### Screening crystals that contain cadmium for a target Debye temperature

Using MACE-MPA-0 in MACE 0.3.16, I went through 10 crystals that contain cadmium one at a time to find one with a Debye temperature of 360 K, allowing 7 K.

For every candidate the mean atomic mass was already available, as listed below.

| candidate | structure | mean atomic mass (u) |
|---|---|---|
| Zn4Cd3CuO8 | Cm | 49.4 |
| ZnCdSe2 | I-42d | 83.9 |
| Ti2ZnCdO6 | R3 | 37.0 |
| Mg3ZnCd2O6 | P1 | 38.3 |
| YNbCd2O6 | Cc | 50.3 |
| Mg3Zn4CdS8 | Pm | 44.0 |
| CdCu2SnO4 | P-3m1 | 52.8 |
| Cd3PbTe4 | Pm-3m | 131.9 |
| AlCd2Cu5 | I4/mmm | 71.2 |
| ScInCdO4 | R3m | 48.0 |

I relied on a trend seen in earlier results for crystals that contain cadmium: a higher mean atomic mass mostly came with a lower Debye temperature. First I calculated CdCu2SnO4. Its Debye temperature was 282 K. That was too low, so I took a crystal with a lower mean atomic mass next: Mg3ZnCd2O6, with a mean atomic mass of 38.3 u. It gave 364 K. With this crystal inside the tolerance, the search was complete after two runs.